The question is this. At which number of layers does the band gap of GeSe (Pnma) reach 1.14 eV, within 0.01 eV? We answer it with calculations using revPBE in GPAW. A different method, rev-vdW-DF2, was used to relax the structures first. The choice is restricted. Runs are possible at 1, 2, 3 and 4 layers, and not at values in between.

Our first run is at 3 layers. It yields 0.93 eV. This falls short of the target. A single run cannot tell us which way to move, so we add a run at 1 layer. It gives 1.13 eV. That value is near enough to the target, so we stop after two runs.